## Tuning the band gap of MnCdSe2 (C2/m) by biaxial strain in the (010) plane

The task is to locate the biaxial strain in the (010) plane for which the band gap of MnCdSe2 (C2/m) equals 0.218 eV, with a tolerance of 0.004 eV. All runs use PBEsol in Quantum ESPRESSO. Because the runs were restricted to -1, -0.5, 0 and +0.5 %, intermediate settings are not considered here.

Starting at -0.5 %, the calculation returns 0.208 eV. Too low a value after one run leaves the direction open, so +0.5 % is tried next and gives 0.150 eV. Since the last step moved away from the target, the search turns to the other side, to -1 %, which gives 0.230 eV. The target 0.218 eV falls between the results for -1 % and -0.5 %, which are adjacent settings. Both miss the tolerance. Closest: -0.5 %, at 0.208 eV. A straight line between the two results crosses the target near -0.73 %.